The question is which of 10 crystals that contain iridium reaches a maximum zone-centre phonon frequency without LO shift of 388.02 cm⁻¹, with a tolerance of 20.00 cm⁻¹. PET-MAD-S 1.6 calculations in UPET 0.3.1 test one candidate at a time.

From earlier calculations, the mean nearest-neighbour distance of every candidate is already known.

```
candidate  structure  mean nearest-neighbour distance (Å)
Cu2Ir      CdI2 type                                 2.55
IrBiS         Pmn2_1                                 2.50
CdIrSi3         I4mm                                 2.51
SrYIr4C4        F222                                 2.16
TaIrSi2       Pmn2_1                                 2.53
NaYAu5Ir5       Cmm2                                 2.69
CuAgRhIr        P3m1                                 2.65
IrWO6         P4/mmm                                 1.88
LaIrPb3         I4mm                                 2.79
IrSi           P2_13                                 2.44
```

Earlier results for crystals that contain iridium show that those with a larger mean nearest-neighbour distance mostly have a lower maximum zone-centre phonon frequency without LO shift, and this guides the choice. The search starts with CuAgRhIr, which gives 235.13 cm⁻¹. That is too low, so a crystal with a smaller mean nearest-neighbour distance comes next: CdIrSi3, with 2.51 Å. It gives 448.82 cm⁻¹. Linear estimate from the last two results: a mean nearest-neighbour distance of about 2.55 Å. The closest remaining candidate is Cu2Ir, at 2.55 Å, giving 239.66 cm⁻¹. That lies below the target. Choosing a smaller mean nearest-neighbour distance leads to TaIrSi2, at 2.53 Å, which gives 381.26 cm⁻¹. This crystal is the one that was looked for, so the search ends here.